## Screening crystals that contain copper by density

The question here is which of 12 crystals that contain copper has a density of 11.0 g/cm³, within 0.3 g/cm³. The density is calculated one candidate at a time with BLYP in VASP.

The table below lists the known mean atomic mass for each of the candidates.

| candidate | mean atomic mass (u) |
|---|---|
| CuO (Cccm) | 39.77 |
| Cu3O2 (I4/mmm) | 44.53 |
| ZnCu (CsCl type) | 64.46 |
| Cu2O (Pn-3m) | 47.70 |
| Cu3Au (Cu3Au type) | 96.90 |
| CuAu (R-3m) | 130.26 |
| CuO (P4_2/mmc) | 39.77 |
| CuO (C2/c) | 39.77 |
| CuPt (P4/nmm) | 129.31 |
| Ta3Cu (I4/mmm) | 151.60 |
| CuF2 (CdI2 type) | 33.85 |
| CuO (wurtzite) | 39.77 |

Among crystals that contain copper, a higher mean atomic mass has mostly been found together with a higher density in earlier results, so this helped decide which candidate to try next. CuAu is calculated first, with a result of 13.0 g/cm³. The value is too high. The next choice is therefore Cu3Au, which has a lower mean atomic mass of 96.90 u, and its result is 11.1 g/cm³. Since this lies within the tolerance, this crystal is the one being searched for.